Question: which strain along [100] under uniaxial stress gives Si4GeSnN8 (Pm) a minimum direct gap of 2.02 eV, to within 0.01 eV? Runs with tblite 0.8.0 at the GFN1-xTB level settle it. We can run at -2.4, -1.2, 0, +1.2 and +2.4 % and at no other setting.

Starting at 0 %, we obtain 1.95 eV.

Since the value is too low and one run leaves the direction open, we test +2.4 % and get 1.84 eV.

A straight line through the last two runs reaches the target near -1.5 %. The nearest available setting, -1.2 %, gives 1.99 eV.

From a straight line through the last two runs, the estimate is -1.9 %. The run at -2.4 %, nearest to it, gives 2.02 eV.

That matches 2.02 eV within tolerance, so the search stops here, after four runs.

The runs described above, in sequence:

| strain (%) | minimum direct gap (eV) |
|---|---|
| 0 | 1.95 |
| 2.4 | 1.84 |
| -1.2 | 1.99 |
| -2.4 | 2.02 |